Suppose we need the pressure of BN (wurtzite) to be −8.5 GPa, to within 0.4 GPa. At which uniaxial strain along z does that happen? Calculations with PBEsol in the unnamed plane-wave code can tell us. In this tutorial, the only settings we can run are +0.6, +1.2, +2.4 and +3 %.

Our first try is at +0.6 %, and it gives −2.3 GPa. So far the value is too high. Since stretching a crystal lowers the pressure in it, the next setting should lie on the side this points to, so we try +1.2 %. It gives −4.5 GPa. Next, we draw a straight line through the last two points. It meets the target near +2.29 %, so we run at +2.4 %, the closest setting, and get −8.5 GPa. We are now within the tolerance, which ends the search after three runs.